# Locating a crystal of specified minimum direct gap among crystals of space group Cmcm

The 13 crystals of space group Cmcm considered here are calculated one at a time with HSE06@PBE in GPAW, until one gives a minimum direct gap of 8.69 eV within 0.30 eV. The calculations start from structures relaxed beforehand with PBE. For all candidates the mean atomic mass is available in advance:

\begin{tabular}{lr}
\hline
candidate & mean atomic mass (u) \\
\hline
MgHf2O5 & 58 \\
KAu2Br3 & 112 \\
CsInCl2 & 80 \\
CaLiF3 & 21 \\
LiNbO3 & 30 \\
SrZnTeO & 74 \\
NaTaO3 & 50 \\
LaLu2NbO7 & 63 \\
RbAu2Br3 & 120 \\
ZnSn2O5 & 48 \\
CsAu2I3 & 151 \\
CsAu2Cl3 & 106 \\
AlF3 & 21 \\
\hline
\end{tabular}

In earlier results for crystals of space group Cmcm, those with a higher mean atomic mass have mostly shown a smaller minimum direct gap. The search makes use of this. Starting with CsAu2Cl3, one obtains 2.89 eV. The value lies below the target, so CaLiF3, whose mean atomic mass of 21 u is lower, is calculated next, giving 8.78 eV. The result falls within the tolerance of the target, so this is the crystal being sought.